Calculations with PET-OMat-S in UPET are used to find the strain along [0001] under uniaxial stress at which the density of BaCaRe2H18 (P-3m1) comes to 4.521 g/cm³, allowing a deviation of 0.005 g/cm³. It should be understood that results can be obtained solely at 0, +1.2, +2.4 and +3.6 %.

The first run, at +1.2 %, gives 4.500 g/cm³. The next run uses 0 % and gives 4.521 g/cm³. This setting was chosen because the value so far was too low, and stretching a crystal usually lowers its density. It agrees with the target of 4.521 g/cm³ within the tolerance, which concludes the search.